### Adjusting the biaxial strain in the (001) plane to set the in-plane stress of Hf2Nb2Mo2C5 (Cm)

In this section, the biaxial strain in the (001) plane was sought at which the in-plane stress of Hf2Nb2Mo2C5 (Cm) reached 2.85 GPa to within 0.70 GPa. The runs were made with PET-MAD-S 1.6 in UPET. No settings other than -1.6, -0.8, +0.8 and +1.6 % could be used for the runs.

The first run, at −0.8 %, gave −3.37 GPa. The current result was too low. As more stretching needs more tensile stress, the setting was moved to +1.6 %, where the value came out at 6.31 GPa. By a linear estimate through the last two points, the target lay at about +0.74 %. At +0.8 %, the nearest setting that could be used, the result was 3.21 GPa. The result was therefore close enough to the target of 2.85 GPa, and no further runs were made.

The following table gathers all the runs in the order in which they were made.

| strain (%) | in-plane stress (GPa) |
|---|---|
| −0.8 | −3.37 |
| 1.6 | 6.31 |
| 0.8 | 3.21 |